A search among crystals that contain nitrogen for a chosen effective hole mass

The question was which of 14 crystals that contain nitrogen had an effective hole mass of 0.389 mₑ, within 0.010 mₑ. The effective hole mass was calculated with LDA in SIESTA 5.4.2, one candidate at a time. Before these calculations, the structures had been relaxed with a different method, PBE.

For each candidate, the band gap was available from previous calculations, as the table shows.

```
candidate,band gap (eV)
YAl4N5 (Immm),1.4
YScAl4N6 (Cm),1.2
Sc2InBN4 (I-4m2),0.6
YAlGaN3 (P3m1),1.7
Sc3Ga2N5 (C2/m),0.7
Sc3Al2N5 (C2/m),0.4
Sc10GaInN12 (C2/m),0.3
Ta3N5 (Cmcm),1.1
YSc2Al2N5 (Immm),0.4
ScAlGaN3 (I4mm),0.7
ScAlIn2N4 (Pm),1.2
Hf3Ti3N8 (Imm2),0.8
Sc3In2N5 (C2/m),1.1
Sc2AlGaN4 (Cm),0.9
```

Among crystals that contain nitrogen, a larger band gap had mostly gone with a larger effective hole mass in earlier results. The choice of candidates followed this trend. The search began with Sc2AlGaN4, which gave 0.421 mₑ. The result exceeded the target, and a candidate with a smaller band gap was chosen, Hf3Ti3N8 at 0.8 eV. This gave 0.704 mₑ. With Hf3Ti3N8, the search moved away from the target, contrary to the rule of thumb. The band gap clearly did not account for everything, and the search continued. As the value was above the target, Sc10GaInN12 was calculated next, having a smaller band gap, 0.3 eV. It gave 0.385 mₑ. After three runs, Sc10GaInN12 was found to meet the target, with 0.385 mₑ.